## Finding the biaxial strain in the (001) plane that gives TiVSi4 (Amm2) a chosen mean nearest-neighbour distance

We want to find the biaxial strain in the (001) plane at which TiVSi4 (Amm2) has a mean nearest-neighbour distance of 2.4982 Å, give or take 0.0030 Å. The runs use PET-MAD-S 1.6 in UPET. The choice is limited to 0, +1.2, +2.4 and +3.6 %. Runs at other settings are not possible.

Our starting point is +3.6 %, which gives 2.5167 Å. The result so far is too high, and stretching a crystal usually moves its atoms apart. On that basis the search continues with +2.4 %, which returns 2.4984 Å. The result lies within the tolerance, which completes the search after two runs.